Calculations with PET-OMAD-S in UPET determine which strain along [001] under uniaxial stress brings the volume per atom of Al4CuRh (I422) to 14.92 Å³, within 0.01 Å³. The settings at which a run can be performed are 0, +1.2, +2.4 and +3.6 %, and no intermediate values are available.

The search starts at +3.6 %, which gives 15.06 Å³.

+1.2 % is chosen next because the value so far is too high and stretching a crystal usually gives it more volume. It gives 14.92 Å³.

This is within the tolerance of the target, and the search stops after two runs.